# Which biaxial strain in the (100) plane gives Sc3Ga2N5 (C2/m) the wanted mean nearest-neighbour distance

At what biaxial strain in the (100) plane does the mean nearest-neighbour distance of Sc3Ga2N5 (C2/m) reach 2.1426 Å, within 0.0010 Å? Calculations with PBEsol in VASP answer this. The choice of setting is limited to -2.25, -1.5, -0.75 and 0 %.

Starting at -2.25 % gives a value of 2.1306 Å. So far the result is too low. Since stretching a crystal usually moves its atoms apart, the search moves to -0.75 %. The value there is 2.1461 Å. The results at -2.25 % and -0.75 % bracket the target. -1.5 % lies between them and is tried next. The result is 2.1394 Å. The search ends without a match. The target of 2.1426 Å falls between the results for the neighbouring settings -1.5 % and -0.75 %. Neither result is within the tolerance. The best is -1.5 %, with 2.1394 Å. A straight line between them would reach the target at about -1.14 %.